### Which biaxial strain in the (0001) plane gives La3AgGeS7 (P6_3) the wanted effective electron mass

At what biaxial strain in the (0001) plane does the effective electron mass of La3AgGeS7 (P6_3) reach 0.96 mₑ, within 0.01 mₑ? Calculations with r2SCAN in VASP 6.6.1 answer this. No setting other than -1, 0, +1 and +2 % is open for a run.

At 0 %, the first result is 1.01 mₑ. Too high. A single run cannot show the direction, so +2 % is tried next. It gives 1.12 mₑ. A linear estimate from the last two runs puts the target near -0.9 %. The run is made at -1 %, the closest available setting. The result is 0.96 mₑ. That is within the allowed distance from 0.96 mₑ. The search is complete.